At which strain along [0001] under uniaxial stress does the minimum direct gap of TeO3 (R-3c) reach 2.674 eV, within 0.020 eV? Calculations with HSE06 in VASP 6.6.1 answer this. The crystal structures were relaxed beforehand with r2SCAN. Settings other than -1.5, 0, +1.5 and +3 % are not available.

Starting at -1.5 % gives 3.037 eV.
The first run used an extreme setting and gave a value that is too high, which leaves settings on one side only. The next is 0 %, giving 2.935 eV.
By a straight line through the last two results, the target lies at about +3.8 %. Run at the nearest setting, +3 %: 2.676 eV.
The target 2.674 eV is met within the tolerance, which ends the search after three runs.